**Screening crystals that contain sulfur by density**

Target: a density of 5.22 g/cm³, within 0.10 g/cm³, among 15 crystals that contain sulfur. Candidates were calculated one by one with PET-OMat-S in UPET.

The table lists the known mean atomic mass of every candidate.

| candidate | structure | mean atomic mass (u) |
|---|---|---|
| CdCu2SiS4 | I-4 | 49.48 |
| Zn4TeSe2S | I-4 | 72.39 |
| Mg3Te2S | P-3m1 | 60.03 |
| HfNbPb2S6 | Pmm2 | 87.82 |
| Cd4Se3S | P3m1 | 89.83 |
| Pb5TeSe2S2 | R-3m | 138.57 |
| CuBiS2 | Amm2 | 84.16 |
| Cd2HgTeSeS | C2 | 110.67 |
| Mg4CdTeS4 | R3m | 46.55 |
| Zn5CdS6 | Cm | 52.64 |
| Cd3CoSe3S | Amm2 | 83.14 |
| Li2Cu2MoS4 | I-42m | 40.57 |
| MnZnCo4S8 | F-43m | 43.75 |
| Mg5Te4S | R3m | 66.40 |
| BaTiAg2S4 | I222 | 66.15 |

The choice is guided by earlier results for crystals that contain sulfur: in these, a higher mean atomic mass usually comes with a higher density. The first candidate is Mg4CdTeS4, with a density of 3.03 g/cm³. Below the target, hence a higher mean atomic mass: Cd4Se3S, with 89.83 u, gives 5.15 g/cm³. This meets the target of 5.22 g/cm³, so it is the crystal in question.